The question here is which of 11 crystals that contain phosphorus has a mean nearest-neighbour distance of 1.5805 Å, within 0.0300 Å. We calculate the mean nearest-neighbour distance one candidate at a time, with SevenNet-l3i5+D3(BJ) in SevenNet 0.13.0. Each candidate's mean atomic mass is available from the outset and is listed below.

```
candidate   structure  mean atomic mass (u)
In5SbP2N2         R3m                 78.58
ZnP2O6           C2/c                 24.81
Os2P2NCl           Pc                 81.98
NiSi3P4         I-42m                 33.36
AlInSbP          Pmm2                 73.63
AsPO4            Pnma                 28.32
GaInAsP          Pmm2                 72.61
AlGaIn2P4          Cm                 56.28
Al4GaAs2P3         P1                 42.04
Zn2PCl           P3m1                 49.30
GaInAsP           R3m                 72.61
```

In earlier results for crystals that contain phosphorus, the mean nearest-neighbour distance was mostly larger where the mean atomic mass was higher. We use that to pick the next candidate.

First up is Al4GaAs2P3. The calculation gives a mean nearest-neighbour distance of 2.3716 Å. We need to come down, so we try ZnP2O6, whose mean atomic mass of 24.81 u is lower. The calculation gives 1.5799 Å. This is the crystal we were looking for, and the search ends here.